**A search over share of I replaced by Br for the wanted band gap of NaI (rock salt)**

Which share of I replaced by Br brings the band gap of NaI (rock salt) to 3.603 eV? We accept anything within 0.020 eV. To find out, we run PBEsol in VASP. Nothing between the listed points is computed. The available settings are 0, 25, 50, 75 and 100 %.

We start at 50 %. The result is 3.752 eV. The value is above the target. We do not yet know the direction, so the next run is at 75 %. That gives 3.899 eV. From a straight line through the last two runs, the target sits at roughly 25 %. Running at 25 %, the closest option, gives 3.671 eV. The last two runs define a straight line. That line reaches the target around 10 %. So we go to 0 %, which gives 3.601 eV. That result falls inside the tolerance. The search ends here, with four runs in total.